Selection of a crystal by minimum direct gap from crystals of three elements

The target was a minimum direct gap of 5.431 eV, within 0.200 eV, among 15 crystals of three elements. Calculations used MS2 in VASP 6.6.1, one candidate at a time.

For reference, the candidates' volumes per atom from earlier calculations were as follows.

```json
[
  {"candidate": "LiNbS3", "structure": "R3c", "volume per atom (Å³)": 19.30},
  {"candidate": "TiSiO4", "structure": "P2/c", "volume per atom (Å³)": 9.94},
  {"candidate": "NaAlO2", "structure": "R-3m", "volume per atom (Å³)": 9.35},
  {"candidate": "GaAlSb2", "structure": "P-4m2", "volume per atom (Å³)": 28.92},
  {"candidate": "ScIn3N4", "structure": "Pm-3m", "volume per atom (Å³)": 12.33},
  {"candidate": "GaAlP2", "structure": "P3m1", "volume per atom (Å³)": 20.27},
  {"candidate": "AlIn3N4", "structure": "Pc", "volume per atom (Å³)": 14.13},
  {"candidate": "Zn2SeS", "structure": "P6_3mc", "volume per atom (Å³)": 21.04},
  {"candidate": "AlBP2", "structure": "P3m1", "volume per atom (Å³)": 15.84},
  {"candidate": "GaAl3N4", "structure": "P-43m", "volume per atom (Å³)": 10.57},
  {"candidate": "GaAgO2", "structure": "R-3m", "volume per atom (Å³)": 11.90},
  {"candidate": "ZrHfO4", "structure": "Cmmm", "volume per atom (Å³)": 12.59},
  {"candidate": "Cd3Hg2Se5", "structure": "I-4m2", "volume per atom (Å³)": 28.91},
  {"candidate": "LaYO3", "structure": "P3m1", "volume per atom (Å³)": 14.85},
  {"candidate": "CaTiO3", "structure": "Amm2", "volume per atom (Å³)": 11.57}
]
```

The choice of candidates followed a trend seen in earlier results for crystals of three elements: where the volume per atom was larger, the minimum direct gap was mostly smaller.

The search began with GaAgO2, which gave 2.025 eV.

Below target, so the search moved to a smaller volume per atom: NaAlO2 (9.35 Å³) gave 5.540 eV.

With this result inside the tolerance, the crystal was identified and no further candidates were examined. The search used two runs.